We look for a maximum zone-centre phonon frequency without LO shift of 333.79 cm⁻¹, within 20.00 cm⁻¹, among 12 crystals of three elements. Each candidate is calculated separately. The method is rSCAN, the program VASP. Below is the volume per atom of each candidate, as found in earlier calculations.

```
candidate         structure  volume per atom (Å³)
HfPtSi         half-Heusler                  18.6
Al2SbAs               P-4m2                  26.1
YScN2                P4/mmm                  13.1
GaInN2                P-4m2                  13.4
ZrNF           half-Heusler                  11.5
GeSnO3     cubic perovskite                  12.9
CaSnO3     cubic perovskite                  13.0
ScAlN2               P4/mmm                  10.0
Ca3CS                 Pm-3m                  23.4
Al4SbAs3              P-43m                  24.4
SiSnC2                P-4m2                  12.9
Ca3TeC                Pm-3m                  25.2
```

The volume per atom helps us here. In earlier results for crystals of three elements, crystals with a larger volume per atom mostly had a lower maximum zone-centre phonon frequency without LO shift. The search begins with CaSnO3, which gives 768.45 cm⁻¹. The value is above the target. Next comes Ca3TeC, whose volume per atom is larger at 25.2 Å³. The result is 344.84 cm⁻¹. With this crystal the search is complete.